## Finding the biaxial strain in the (100) plane that gives LuScSi2O7 (C2) a target mean nearest-neighbour distance

Here we search for the biaxial strain in the (100) plane that brings the mean nearest-neighbour distance of LuScSi2O7 (C2) to 1.726 Å within 0.001 Å, using r2SCAN in the unnamed plane-wave code. Only 0, +1.2, +2.4 and +3.6 % can be chosen as settings for a run.

At +2.4 %, the starting point, the result is 1.731 Å. At this point the value is too high. Recall that stretching a crystal usually moves its atoms apart. Following this, we move to +1.2 %, which gives 1.726 Å. With this, we are within the tolerance of the target, and no further runs are needed.